**Searching among crystals of space group P-1 for a target density**

We have 13 crystals of space group P-1 and want one with a density of 7.517 g/cm³, give or take 0.200 g/cm³. The density is calculated with PBE, using VASP 6.6.1, for one crystal at a time. For every candidate we already know the mean atomic mass, as the following table shows.

```
candidate  mean atomic mass (u)
B2C                          11
CoH4                         13
SiTe                         78
Sr2AlO                       55
ScPb                        126
ZnS                          49
HfTi2S4                      57
GeSnTe3                     115
AgPtC2N2                     59
PdPt3Se8                    110
Cd                          112
NbC2                         39
CdF2                         50
```

We can use what is known about crystals of space group P-1. In earlier results, those with a higher mean atomic mass mostly had a higher density, and we choose the next candidate accordingly.

The first candidate is ScPb, and its density comes out as 8.213 g/cm³. That is too high, so we turn to a crystal with a lower mean atomic mass: Cd, with 112 u. It gives 8.056 g/cm³. Drawing a straight line through the two latest results, we expect the target at a mean atomic mass of about 64 u. We take AgPtC2N2, at 59 u, and obtain 6.785 g/cm³. A linear estimate from the last two results points to a mean atomic mass near 90 u. The closest remaining candidate is SiTe (78 u), which gives 3.118 g/cm³. With SiTe, the result moved away from the target although the mean atomic mass pointed the other way. We take this into account and go on. To bring the result up, we pick a crystal with a higher mean atomic mass, namely PdPt3Se8 at 110 u. The calculation gives 7.631 g/cm³. This result agrees with 7.517 g/cm³ within the tolerance, and the search ends with this crystal after five runs.